# Finding the biaxial strain in the (001) plane that gives PtH4 (I4_1md) the wanted volume per atom

At which biaxial strain in the (001) plane does the volume per atom of PtH4 (I4_1md) reach 7.734 Å³, within 0.007 Å³? We answer this with calculations using PBEsol in VASP. The available settings are -2, -1, 0, +1 and +2 %, and runs can only be done at these values.

The calculation at -1 % comes first and gives 7.707 Å³.
Our result is too low, so we need to move the setting. We know that stretching a crystal usually gives it more volume. That points us to 0 %, which gives 7.737 Å³.
That is close enough to the target of 7.734 Å³, so the search stops here after two runs.